**Finding the right biaxial strain in the (0001) plane for a target volume per atom of WMoTeSe3 (P3m1)**

We want to find the biaxial strain in the (0001) plane at which WMoTeSe3 (P3m1) has a volume per atom of 21.045 Å³, to within 0.070 Å³. The calculations use PBE+D3(BJ) in VASP. In this set of calculations, runs are possible at -1, 0, +1 and +2 % and nowhere in between.

We start at +2 % and get 21.499 Å³.

The current value is too high. From physics, stretching a crystal usually gives it more volume, so the search moves on to +1 %. The result is 21.172 Å³.

Closer, but short of the target, so the next run is at 0 %, a bit further. Result: 20.838 Å³.

No setting works here. The settings 0 % and +1 % are neighbours, and the target 21.045 Å³ falls between their results without either being close enough. The best we can do is +1 %, at 21.172 Å³. Interpolating linearly, the target would be hit at about +0.6 %.